The question was which of these 11 crystals that contain nickel reaches an elastic constant C33 of 238.2 GPa, give or take 10.0 GPa. I worked through them one by one with r2SCAN in the unnamed code.

For each candidate, the volume per atom is known from calculations done before:

```
candidate	structure	volume per atom (Å³)
TaAlNiIr	P4mm	13.8
NiCu2Ag	P4/mmm	12.6
TaAlCoNi	P4mm	12.7
SrNiBr6	R-3m	30.5
CaCoNiSn2	I-4m2	20.4
NiTe	NiAs type	18.3
SrNiCl6	R-3m	24.4
Co7Ni2	P-31m	10.7
Ni2CuSn3	R-3c	17.4
Al2NiRu	P4/mmm	12.6
NiRuSi4	P4/mmm	13.9
```

Earlier results for crystals that contain nickel show that those with a larger volume per atom mostly have a lower elastic constant C33, so I used that to guide my choice.

1. For Al2NiRu, my first calculation, I got 352.5 GPa.
2. That was too high. I tried NiTe next, with a volume per atom of 18.3 Å³, which is larger, and found 151.8 GPa.
3. A linear estimate from the two latest results gives a volume per atom near 15.8 Å³. I picked Ni2CuSn3, whose volume per atom of 17.4 Å³ is closest, and found 175.3 GPa.
4. That was too low. I tried NiRuSi4 next, with a volume per atom of 13.9 Å³, which is smaller, and found 233.6 GPa.

So this one fits, and I did not need to look further.